We want the density of Al2Ga2InSb5 (R3m) to come to 4.90 g/cm³, give or take 0.01 g/cm³, and we look for the biaxial strain in the (0001) plane that does this. Each run is a PBE calculation in VASP. Our choice is restricted to -2, -1, 0, +1 and +2 %, because these are the only settings at which a run can be done.

We start at 0 % and obtain 4.86 g/cm³. The current value is too low, and since stretching a crystal usually lowers its density, we choose -1 % for the next run. It yields 4.93 g/cm³. The settings -1 % and 0 % are neighbours, and 4.90 g/cm³ lies between their results. Since neither is close enough, we report -1 % as the nearest, with 4.93 g/cm³. A straight line between the two results would give 4.90 g/cm³ at about -0.6 %.